Among 9 crystals that contain indium, we seek one whose transverse speed of sound equals 2.154 km/s within 0.070 km/s, evaluating the candidates one after another with r2SCAN in VASP. The mean atomic mass is already known for every candidate and is listed in the table below.

```
candidate   structure  mean atomic mass (u)
GaIn2N3          P3m1                 56.90
In3AsP2          Imm2                 80.22
In2CdSiAs4      I-42m                 83.73
AlIn4Sb5        I-4m2                109.51
GaIn3N4         Pm-3m                 58.78
AlGaInAs3        P3m1                 72.72
AgInTe2         P-4m2                119.47
InTlTe2        I4/mcm                143.60
AlIn5N6          P31m                 57.09
```

For crystals that contain indium, earlier results indicate that the transverse speed of sound is mostly lower where the mean atomic mass is higher, and the search made use of this. The first calculation, for GaIn3N4, yields 3.713 km/s. To bring the result down, we choose a crystal with a higher mean atomic mass, AgInTe2 at 119.47 u, which gives 1.560 km/s. The straight line through the last two points reaches the target at a mean atomic mass near 102.73 u, and AlIn4Sb5, whose mean atomic mass of 109.51 u is closest among those left, yields 2.132 km/s. This crystal therefore meets the target of 2.154 km/s, which completes the search after three runs.